Calculations with PBE in VASP 6.6.1 are made for one candidate at a time, to find which of 11 crystals of space group R-3c has a density of states near the Fermi level of 1.166 states/eV per atom within 0.030 states/eV per atom.

The candidates are listed below together with their mean nearest-neighbour distance, taken from earlier calculations.

| candidate | mean nearest-neighbour distance (Å) |
|---|---|
| ZnWO3 | 2.0257 |
| PrTiO3 | 2.0903 |
| ScTiO3 | 2.0244 |
| Ag2I3 | 2.9823 |
| LiOsO3 | 1.9259 |
| LiBiS3 | 2.4560 |
| LiBiSe3 | 2.5544 |
| Ag2Br3 | 2.7974 |
| V2O3 | 1.9723 |
| Ag2Cl3 | 2.6542 |
| FeCO3 | 1.4706 |

Earlier results for crystals of space group R-3c indicate that a larger mean nearest-neighbour distance mostly comes with a higher density of states near the Fermi level, and the candidates are chosen with this in mind.

1. The first candidate is LiBiS3, for which a density of states near the Fermi level of 0.983 states/eV per atom is obtained.
2. As the value is too low, Ag2Br3 is calculated next, its mean nearest-neighbour distance being larger at 2.7974 Å. The result is 1.113 states/eV per atom.
3. A straight line through the last two results places the target at a mean nearest-neighbour distance of about 2.9366 Å. Of the remaining candidates, Ag2I3 comes nearest (2.9823 Å) and gives 1.139 states/eV per atom.

The target value of 1.166 states/eV per atom is reached with this crystal, after three runs in total.